**AlInP2 (P-4m2): finding the biaxial strain in the (001) plane that gives the wanted maximum zone-centre phonon frequency without LO shift**

Using PBEsol in VASP 6.6.1, I searched for the biaxial strain in the (001) plane at which AlInP2 (P-4m2) has a maximum zone-centre phonon frequency without LO shift of 407.4 cm⁻¹, to within 1.0 cm⁻¹. The available runs cover -1, 0, +1 and +2 % and nothing in between.

At -1 % the result is 429.6 cm⁻¹. My first run used a setting at one end of the available range, and the value came out too high. That left only the settings on one side. I ran 0 % next, and it gave 421.9 cm⁻¹.

From a straight line through the last two runs I expect the target near +1.9 %, so I go to +2 %, the closest available. The result is 406.9 cm⁻¹. This lies close enough to the target of 407.4 cm⁻¹, and I stopped after three runs.

Each run discussed in this entry appears in the following table, in the order it was made.

| strain (%) | max. phonon at Γ, no LO shift (cm⁻¹) |
|---|---|
| -1 | 429.6 |
| 0 | 421.9 |
| 2 | 406.9 |